Among 12 crystals that contain lead, one with a minimum direct gap within 0.20 eV of 4.20 eV is sought. Calculations are performed with HSE06@PBE in GPAW 26.7.0 for a single candidate at a time. All structures were first relaxed using r2SCAN, and the present calculations were performed on these relaxed structures.

Known values of the mean atomic mass are listed for each candidate in the table below.

```
candidate,structure,mean atomic mass (u)
Mg2ZrPbO6,Fm-3m,44
WPb2O5,C2/m,85
HgPb3S4,P3m1,119
SnPb2Te2Se,Cm,145
SnPbO3,cubic perovskite,75
Cs2PbF6,Fm-3m,65
SrTl2PbI6,C2/m,146
Pb2SeS,R-3m,131
PbSbAsO6,P312,56
CsPbI2Br,P4/mmm,135
BaHf2PbO6,I4mm,80
Pb4TeSe2S,C2/m,143
```

Since earlier results for crystals that contain lead show a smaller minimum direct gap mostly where the mean atomic mass is higher, the candidates are chosen with this in view.

The first candidate is SrTl2PbI6, with a calculated minimum direct gap of 3.17 eV.

Since the result is too low, the search moves to a lower mean atomic mass. The candidate HgPb3S4, whose mean atomic mass is 119 u, gives 1.75 eV.

For HgPb3S4 the result departs from the target rather than approaching it. The mean atomic mass therefore cannot be the sole guide, and further candidates are examined. As the result falls short of the target, the next candidate should have a lower mean atomic mass. Cs2PbF6, at 65 u, is chosen and yields 5.80 eV.

A straight line through the last two results puts the target at a mean atomic mass of about 86 u. Of the remaining candidates, WPb2O5 comes closest, at 85 u, and gives 4.35 eV.

The search among the crystals is therefore complete, with this crystal meeting the target of 4.20 eV.